This entry identifies which of 12 crystals that contain aluminium has a density of 4.2 g/cm³, within 0.2 g/cm³. It calculates the density for one candidate at a time with PET-OMat-S in UPET 0.3.1.

The following table lists the mean atomic mass of each candidate, which is already known.

```
candidate	structure	mean atomic mass (u)
Al2Ru	antifluorite	52
Al3CuPt	I4mm	68
Zr4Al2CN	P-31m	56
Y2Sc3Al3N8	Pmm2	32
Al2Ga2AsP3	Cm	45
Al4CuRh	Cmmm	46
AlIn2B2P5	R3m	43
Al2GaInP4	Pm	45
Al3CoPt4	P3m1	115
Sc2AlBN4	Pm	23
YAlN2	P3m1	36
LaAl3Pd2	P6/mmm	72
```

The search relies on a trend from earlier results for crystals that contain aluminium: where the mean atomic mass is higher, the density is mostly higher as well.

The first result, for Al3CuPt, is 7.8 g/cm³.

Too high. A candidate with a lower mean atomic mass follows, namely YAlN2 at 36 u, and yields 4.2 g/cm³.

With this match, the search concludes after two runs.